Identifying a crystal with a target net spin moment per atom among crystals that contain yttrium

We sought, among 12 crystals that contain yttrium, a crystal with a net spin moment per atom of 0.47 μB to within 0.03 μB. Candidates were calculated one after another with PBEsol using Quantum ESPRESSO.

Earlier calculations provide the volume per atom for all candidates, as summarised below.

| candidate | volume per atom (Å³) |
|---|---|
| YCrO3 (Pnma) | 10.753 |
| Y2Co2S3O3 (P-4m2) | 14.547 |
| Y2V2S3O3 (P-4m2) | 16.053 |
| YNi3 (Cu3Au type) | 13.662 |
| YCoNi4 (Cmmm) | 13.068 |
| YMnO3 (Pnma) | 10.972 |
| Y6FeCu3 (P-6) | 22.647 |
| YFeO3 (P6_3/mmc) | 12.197 |
| YFeS3 (cubic perovskite) | 17.716 |
| YCo4Ni (Cmmm) | 13.150 |
| Y3FeCu (P6_3/m) | 22.008 |
| Y2NiO4 (I4/mmm) | 11.463 |

Earlier results for crystals that contain yttrium show that those with a larger volume per atom mostly have a smaller net spin moment per atom. This trend was used to guide the choice among the candidates.

The calculation for YMnO3, taken first, gives 0.80 μB.

As the result exceeds the target, we turned to a crystal with a larger volume per atom, namely YNi3 (13.662 Å³), which yields 0.11 μB.

Fitting a straight line to the last two points, the target corresponds to a volume per atom near 12.259 Å³. YFeO3, at 12.197 Å³, is the nearest candidate left and yields 0.83 μB.

Linear estimation from the two most recent results points to a volume per atom of about 12.930 Å³. Among the remaining crystals, YCoNi4, with 13.068 Å³, is closest and gave 0.46 μB.

With the tolerance met, this crystal is identified as the one sought.